Setting the strain along [010] under uniaxial stress to reach a chosen mean nearest-neighbour distance in GaIn3Te3Se (Cm)

The task is to set the strain along [010] under uniaxial stress so that the mean nearest-neighbour distance of GaIn3Te3Se (Cm) is 2.9567 Å, give or take 0.0005 Å. We use r2SCAN calculations in VASP. The runs are limited to -1.5, -0.75, 0, +0.75 and +1.5 %.

We start at 0 %. The result is 2.9525 Å. The result is too low. One run is not enough to show the direction. So we also run at +1.5 %, which gives 2.9471 Å. A straight line through the last two runs reaches the target at about -1.17 %. The nearest setting we can use is -1.5 %. It gives 2.9569 Å. This is within the tolerance of the target, so the search ends.

Table of all runs, in the order they were carried out:

| strain (%) | mean nearest-neighbour distance (Å) |
|---|---|
| 0 | 2.9525 |
| 1.5 | 2.9471 |
| -1.5 | 2.9569 |